The search covers 15 crystals of three elements. Sought: a band gap of 1.3 eV within 0.1 eV, calculated with PBEsol in CP2K, one candidate per run. Structures: relaxed with PBE before these calculations. Candidates with their known mean atomic mass:

```
candidate	mean atomic mass (u)
YIn3N4 (Cmmm)	61.17
LiAg3Cl4 (C2/m)	59.04
NiRu3Si8 (Pm-3m)	48.88
Al2AsP (P2_13)	39.96
MnCuTe2 (R-3m)	93.42
Cd2PdPt (C2/m)	131.58
VPdSi2 (Pmc2_1)	53.38
Li3SnC2 (Imm2)	27.26
Mg5ZnO6 (C2/m)	23.57
CoCuRu2 (P-6m2)	81.15
HfTiO4 (C2/m)	48.39
GeSnTe2 (R-3m)	111.63
Hf2TaC3 (Immm)	95.66
BaTiO3 (R3m)	46.64
AlB3P4 (P-43m)	22.91
```

Earlier results for crystals of three elements show that a higher mean atomic mass mostly goes with a smaller band gap. This guides the choice of the next candidate.

First run on Mg5ZnO6: 3.1 eV. A higher mean atomic mass should lower the result. Candidate CoCuRu2 (81.15 u) gives 0.0 eV. Straight-line estimate: mean atomic mass 57.00 u. Next: LiAg3Cl4, at 59.04 u. Result 1.3 eV. That matches the target within tolerance. The search ends with this crystal.